The question is which of 11 crystals of two elements has a Debye temperature within 20.00 K of 341.78 K. Calculations with MACE-MPA-0 in MACE 0.3.16 are made for one candidate after another. Earlier calculations give the volume per atom of every candidate. These values are collected in the table below.

```
candidate,volume per atom (Å³)
Cu3Ir (Pmm2),12.73
PtS (P4_2/mmc),19.09
CeS (rock salt),23.11
Ti6C5 (C2/m),11.16
Nb2W3 (Fmmm),16.84
B6Sb (R-3m),10.60
Ge7Sn (P-43m),24.68
Cu2Ir (I4/mmm),12.95
Fe3As (Cu3Au type),12.15
FeRu (P4/nmm),12.76
YIn3 (Cu3Au type),25.13
```

For crystals of two elements, earlier results link volume per atom and Debye temperature. Those with a larger volume per atom mostly have a lower Debye temperature. This relation guides the choice. The first candidate, CeS, gives 309.58 K. Being below the target, this calls for a candidate with a smaller volume per atom. PtS, at 19.09 Å³, gives 208.62 K. With PtS, the search moved away from the target despite the rule of thumb. The volume per atom is only part of the picture. A result that is too low calls for a smaller volume per atom. The candidate Nb2W3 has 16.84 Å³. It yields 349.06 K. This crystal is therefore the one that was sought.